# Selection of a crystal from crystals of three elements by its effective hole mass

This section identifies a crystal among 14 crystals of three elements whose effective hole mass equals 1.185 mₑ within 0.060 mₑ. Each candidate is calculated in turn with r2SCAN in VASP.

Earlier calculations give the following values of minimum direct gap for the candidates.

\begin{tabular}{lr}
\hline
candidate & minimum direct gap (eV) \\
\hline
TaIrGe (half-Heusler) & 2.005 \\
CuInS2 (P-4m2) & 0.350 \\
MgCd2Te3 (P3m1) & 1.579 \\
HfPbO3 (I4/m) & 2.809 \\
MgGeP2 (I-42d) & 1.736 \\
AlGaO3 (R32) & 5.058 \\
Cd3HgS4 (P3m1) & 0.938 \\
Y2AlN3 (C2/m) & 1.062 \\
KBH4 (F-43m) & 6.798 \\
MgCd2S3 (P3m1) & 2.054 \\
CdPb2Te3 (P-3m1) & 1.154 \\
Zn2HgTe3 (P3m1) & 0.653 \\
HfGeO4 (Cmmm) & 2.235 \\
ZrTi3O8 (Pmmm) & 2.226 \\
\hline
\end{tabular}

For crystals of three elements, a larger minimum direct gap mostly goes with a larger effective hole mass in earlier results. We use this trend to choose the next candidate. Our first calculation, for Cd3HgS4, gives 0.303 mₑ. This is too low, so we turn to a crystal with a larger minimum direct gap: HfPbO3, with a minimum direct gap of 2.809 eV, gives 1.174 mₑ. The crystal thus meets the target of 1.185 mₑ, and no further candidate is needed.